**SiC (wurtzite): pressure needed for a given density**

SiC (wurtzite), density. Want 3.24 g/cm³, within 0.01 g/cm³. Will scan pressure. PBE calculations in VASP. We can compute at 0, 5, 10 and 15 GPa and at no other settings.

At 0 GPa the value is 3.17 g/cm³. Value too low at this point. Pressure raises the density, so we try 10 GPa next. The run gives 3.31 g/cm³. From a straight line through the last two results: about 5.0 GPa. Nearest setting, 5 GPa, gives 3.24 g/cm³. Close enough to 3.24 g/cm³. Search done after three runs.

All runs so far, in the order they were made:

```
pressure (GPa)	density (g/cm³)
0	3.17
10	3.31
5	3.24
```